Which strain along [1-100] under uniaxial stress gives ZrWMo4N6 (P3m1) a uniaxial stress of 7.86 GPa within 0.80 GPa? Calculations with PET-MAD-S 1.6 in UPET answer this. Runs are restricted to -2.4, -1.2, +1.2 and +2.4 %, with no intermediate settings possible.

The first run, at -2.4 %, gives -8.77 GPa. The search moves to +1.2 %, because the value is too low and more stretching needs more tensile stress. The result there is 3.81 GPa.

A straight line through the last two results puts the target near +2.4 %. We run the nearest available setting, +2.4 %, and get 7.36 GPa. The tolerance is met, and the search concludes.